Among 11 crystals of three elements, we look for one whose mean nearest-neighbour distance is 1.98 Å, give or take 0.04 Å, using PBEsol in VASP to calculate one candidate after another. What is known in advance is the mean atomic mass of each candidate, given in the following table.

| candidate | structure | mean atomic mass (u) |
|---|---|---|
| HfNb3O8 | Pmmm | 48.77 |
| MnInBr3 | R3m | 81.89 |
| ScGa3N4 | Cm | 38.77 |
| CdPbP2 | P-4m2 | 95.39 |
| HfGeO3 | cubic perovskite | 59.82 |
| KHgAs | P6_3mc | 104.87 |
| BaZrAl8 | C2/m | 44.44 |
| KClO3 | Pnma | 24.51 |
| Zr2AgPt | P4/mmm | 121.35 |
| Mn2ZnAu | P4/mmm | 93.06 |
| V2NiS4 | C2/m | 41.26 |

Within crystals of three elements, earlier results link a higher mean atomic mass to a larger mean nearest-neighbour distance in most cases. That link steers the choice.

The first candidate is MnInBr3, with a mean nearest-neighbour distance of 2.71 Å. That is too high, so the next candidate should have a lower mean atomic mass: KClO3, at 24.51 u. It gives 1.76 Å. A straight line through the last two results puts the target at a mean atomic mass of about 37.80 u. Of the crystals left, ScGa3N4 comes nearest, at 38.77 u, and gives 1.96 Å. That is close enough to the target to end the search, after three runs, with this crystal.